The aim here is to find the pressure that gives LaGa2BiO6 (P4/mmm) a density of 8.40 g/cm³, within 0.03 g/cm³. I ran the calculations with PET-OMat-S in UPET. Runs can be done at 0, 3, 6, 9 and 12 GPa and at no other setting.

I began with a run at 0 GPa and got 8.11 g/cm³. At this point the result was too low. It is known that pressure raises the density, and that told me which side to search on. The next setting was 3 GPa, with a result of 8.25 g/cm³.

The last two runs put the target at about 6.2 GPa on a straight line. At 6 GPa, the nearest available setting, I got 8.38 g/cm³. Since this lies within the tolerance, no further runs were needed. The search took three runs in total.